### Bi4BrCl3O4 (Amm2): the volume per atom as a function of the biaxial strain in the (001) plane

At which biaxial strain in the (001) plane does the volume per atom of Bi4BrCl3O4 (Amm2) reach 18.88 Å³, within 0.02 Å³? Calculations with SevenNet-0+D3(BJ) in SevenNet 0.13.0 are used to find out. Runs can be performed at -3, -1.5, 0, +1.5 and +3 % and at no other settings.

At 0 %, the starting point, the result is 19.12 Å³. The current result is too high, and stretching a crystal usually gives it more volume. This points to -3 % as the next setting. The run there gives 18.89 Å³. The search ends here, after two runs. The result is within the tolerance.